**Mean nearest-neighbour distance of TaAlO4 (C2/m) versus strain along [010] under uniaxial stress: search for a target value**

We search for the strain along [010] under uniaxial stress that brings the mean nearest-neighbour distance of TaAlO4 (C2/m) to 1.865 Å, within 0.001 Å, using PBEsol calculations in VASP. Calculations are available only at -2.25, -1.5, -0.75 and 0 %.

Starting at 0 %, the result is 1.868 Å. The value so far is too high. Since stretching a crystal usually moves its atoms apart, the next setting is -1.5 %, which gives 1.861 Å. Fitting a straight line to the last two runs puts the target near -0.64 %. At -0.75 %, the nearest available setting, the result is 1.864 Å. The target of 1.865 Å is reached at -0.75 %, with 1.864 Å, after three runs.